Here we look for a crystal with a band gap of 2.38 eV, within 0.10 eV, among 9 crystals of space group R-3. One candidate at a time is calculated with r2SCAN using VASP.

From earlier calculations we already know the mean nearest-neighbour distance of each candidate. The table lists them.

```
candidate  mean nearest-neighbour distance (Å)
CaCdC2O6                                1.4993
AlIn3O6                                 2.0309
CaZnC2O6                                1.4798
Ca3MgTe8                                2.8920
YScB2S6                                 1.9871
NaTaO3                                  2.0063
CaHgC2O6                                1.5068
VCrF6                                   1.9188
MgNi4S6                                 2.3169
```

What do earlier results for crystals of space group R-3 tell us? Mostly, a larger mean nearest-neighbour distance goes together with a smaller band gap, and we will let this guide the choice.

To start, we calculate NaTaO3 and obtain 5.17 eV.

Because the result is too high, we choose MgNi4S6, whose mean nearest-neighbour distance of 2.3169 Å is larger. Its result is 0.00 eV.

Next, we draw a straight line through the last two results. It meets the target near a mean nearest-neighbour distance of 2.1739 Å, so we take AlIn3O6, the closest remaining candidate at 2.0309 Å, and get 2.37 eV.

That value is close enough to the target of 2.38 eV, and this crystal is the one the search was after. It took three runs.